Using SevenNet-l3i5 in SevenNet, we search for the share of Ni replaced by Pd that gives FeNi5Pt2 (P4/mmm) a lattice parameter c of 3.6313 Å, within a tolerance of 0.0020 Å. In this set of calculations, runs are possible at 0, 5, 10 and 20 % and nowhere in between.

A first run at 20 % comes out at 3.5819 Å. We started at the edge of the range and landed too low. From here the search can only go one way, so we try 5 %. This gives 3.6188 Å.

Still short of the target, so we push on to 0 %, which gives 3.6301 Å. That meets the target, so we stop after three runs.